We calculate the effective hole mass of 12 crystals of three elements one after the other with PBEsol+SOC in GPAW 26.7.0, until a value lies within 0.1 mₑ of 1.7 mₑ. All calculations used structures relaxed beforehand with r2SCAN. The table below lists the band gap of every candidate, taken from earlier calculations.

```
candidate                  band gap (eV)
Cs2TeBr6 (Fm-3m)                    1.90
HfSi2C3 (P6_3mc)                    0.89
GaInN2 (P3m1)                       0.31
NaAlS2 (I-42d)                      3.53
GaBAs2 (P-4m2)                      0.33
ScGaN2 (P3m1)                       2.11
Rb2TeBr6 (Fm-3m)                    1.80
Ga4As3P (Amm2)                      0.64
CsCaH3 (cubic perovskite)           2.89
SrCa2Te3 (P-3m1)                    1.23
LiAlS2 (I-42d)                      3.41
Ga2AsP (R3m)                        0.89
```

The search draws on a trend seen earlier for crystals of three elements: a larger band gap mostly comes with a larger effective hole mass.

We start with ScGaN2: 2.6 mₑ.

Above target, so the search moves to HfSi2C3, with a smaller band gap (0.89 eV), and obtains 0.5 mₑ.

A linear estimate from the last two results points to a band gap near 1.59 eV. The closest remaining candidate is Rb2TeBr6, at 1.80 eV, with 1.8 mₑ.

The search therefore ends: this is the crystal sought.